**Biaxial strain in its plane required for a target mean nearest-neighbour distance in HfSiTe (single layer)**

Target: a mean nearest-neighbour distance of 2.7834 Å for HfSiTe (single layer), within 0.0010 Å. Variable: biaxial strain in its plane. Method: SevenNet-0 in SevenNet. Runs are available only at 0, +0.5, +1 and +2 %.

The search begins at 0 %, with a result of 2.7716 Å. The value is too low. Since stretching a crystal usually moves its atoms apart, the next setting is +0.5 %, which gives 2.7773 Å. From a straight line through the two latest results, the target is expected near +1.04 %. At +1 %, the nearest setting available, the result is 2.7832 Å. This meets the target of 2.7834 Å within tolerance, so no further runs are needed.